# Finding the share of Cd replaced by Zn that gives CdS (wurtzite) the lattice parameter a we want

At what share of Cd replaced by Zn does the lattice parameter a of CdS (wurtzite) reach 3.87 Å, to within 0.02 Å? In this example we answer that question with PBE calculations in SIESTA 5.4.2. Only the following settings are available for the runs: 0, 16.7, 66.7, 83.3 and 100 %.

A first run at 0 % returns 4.21 Å. Our first run sat at one end of the range of settings, and the value it gave was too high. The only way forward is towards the other end, so we try 66.7 % next and obtain 3.99 Å.

The last step went the right way but not far enough, so we go further, to 100 %. This gives 3.87 Å. That is close enough to the target of 3.87 Å, and we can stop.